Question: which of 10 nitrogen-doped crystals that contain oxygen has a gap between filled and empty levels of 1.40 eV, within 0.06 eV? The gap between filled and empty levels is calculated with r2SCAN in the unnamed plane-wave code, one candidate at a time.

Known changes in volume per atom of the candidates, from earlier calculations:

```
candidate   crystal structure                     defect  change in volume (%)
BaBe3O4                 P-62c  N-doped, cell of 64 atoms                  0.41
MgZn2O3                  Pmm2  N-doped, cell of 48 atoms                  0.41
La2Si2O7               P2_1/m  N-doped, cell of 44 atoms                  0.93
HfTiO4                 P2_1/m  N-doped, cell of 24 atoms                  0.13
Ba3SrTa2O9             P6_3/m  N-doped, cell of 30 atoms                  0.43
MgZn3O4                  P3m1  N-doped, cell of 32 atoms                  0.20
HfO2                     Pbca  N-doped, cell of 48 atoms                  0.32
Ni2SiO4                spinel  N-doped, cell of 28 atoms                 -0.20
K6Si2O7                P2_1/c  N-doped, cell of 30 atoms                  1.04
SiO2                   P3_221  N-doped, cell of 27 atoms                  0.83
```

The choice uses a trend from earlier results for nitrogen-doped crystals that contain oxygen: where the change in volume per atom is larger, the gap between filled and empty levels is mostly larger. The first candidate is N-doped BaBe3O4. Its gap between filled and empty levels comes out as 0.00 eV. Too low, so next a crystal with a larger change in volume per atom: N-doped K6Si2O7, at 1.04 %. It gives 1.41 eV. That is the crystal we were looking for, found after two runs.